### The biaxial strain in the (0001) plane that gives SiO2 (P3_121) a chosen volume per atom

The task is to find a biaxial strain in the (0001) plane for SiO2 (P3_121). At that biaxial strain in the (0001) plane, the volume per atom should be 13.1 Å³, within 0.1 Å³. Calculations with PBEsol in the unnamed plane-wave code answer this. The settings at which a calculation may be performed are restricted to 0, +1.2, +2.4 and +3.6 %.

A first calculation at 0 % gives 12.8 Å³. So far the result was too low. It is known that stretching a crystal usually gives it more volume. That pointed to +2.4 % as the next setting. The run gave 13.4 Å³. A straight line through the last two runs reaches the target at about +1.2 %. The nearest available setting is +1.2 %. It gives 13.1 Å³. This is within the tolerance. The search ends here.

The next table gathers the runs. Each row is one run, in the order it was made.

| strain (%) | volume per atom (Å³) |
|---|---|
| 0 | 12.8 |
| 2.4 | 13.4 |
| 1.2 | 13.1 |